Which of 13 crystals of three elements has a band gap of 0.88 eV, to within 0.20 eV? I answer it with PBEsol in FLEUR, one candidate after another. For the structures, I rely on relaxations done with r2SCAN before the present calculations.

I start from the known mean atomic mass of the candidates, listed here.

```
candidate	structure	mean atomic mass (u)
TlAsS2	R-3m	86
YOF	half-Heusler	41
NaNbO3	cubic perovskite	33
In4Cu7Au	P-3m1	92
Hg6Sb3As	R-3m	164
Cd3HgO4	Pm-3m	75
Pt2WMo	Pmm2	167
NaNbO3	R3m	33
ScAlO3	R-3c	24
TiNi2Sn	Heusler	71
Ta3W3N4	P4mm	115
AlGa2Co2	P-3m1	57
Si5GeSn2	Cmm2	56
```

For crystals of three elements, earlier results show the band gap mostly falling as the mean atomic mass rises. I use this to pick the next candidate.

1. For In4Cu7Au, the first candidate, the band gap comes out at 0.00 eV.
2. The result falls short, so a crystal with a lower mean atomic mass comes next. For TiNi2Sn (71 u) I get 0.00 eV.
3. Too low, so I move to a lower mean atomic mass. YOF has 41 u and comes out at 5.71 eV.
4. Too high, so I move to a higher mean atomic mass. AlGa2Co2 has 57 u and comes out at 0.00 eV.
5. A linear estimate places the target at a mean atomic mass near 55 u. Among the remaining crystals, Si5GeSn2 with 56 u is closest. It gives 0.16 eV.

The search stops here. Going by the results and the rule that guides the search, the crystal we want has a mean atomic mass from 41 u to 56 u. No remaining candidate falls there, and the nearest value I find is 0.16 eV, for Si5GeSn2.